The search covers 11 crystals of three elements and looks for a minimum optical phonon frequency of 92.6 cm⁻¹ within 4.0 cm⁻¹. Each candidate is calculated in turn with PBE in VASP 6.6.1.

The table lists the bulk modulus for each candidate, taken from earlier calculations.

| candidate | structure | bulk modulus (GPa) |
|---|---|---|
| GeSiC2 | P-4m2 | 192 |
| YGaO3 | P3m1 | 70 |
| Ga2InSb3 | P6_3mc | 41 |
| ZnBeS2 | P3m1 | 78 |
| HfVN2 | P4/mmm | 242 |
| CdPt2Sn | P-6m2 | 114 |
| ZrHf3O8 | P1 | 200 |
| CdPbSe2 | R-3m | 54 |
| ScAuHg2 | Heusler | 87 |
| NiAuSb2 | P-3m1 | 93 |
| CsRbH2 | R-3m | 10 |

In earlier results on crystals of three elements, bulk moduli and minimum optical phonon frequencies mostly rise together, a higher bulk modulus going with a higher minimum optical phonon frequency. The search relies on this.

Run 1: Ga2InSb3, giving 24.8 cm⁻¹. To raise the result, CdPt2Sn is tried, with a higher bulk modulus of 114 GPa. It gives 95.3 cm⁻¹. The search stops here, since this crystal matches 92.6 cm⁻¹.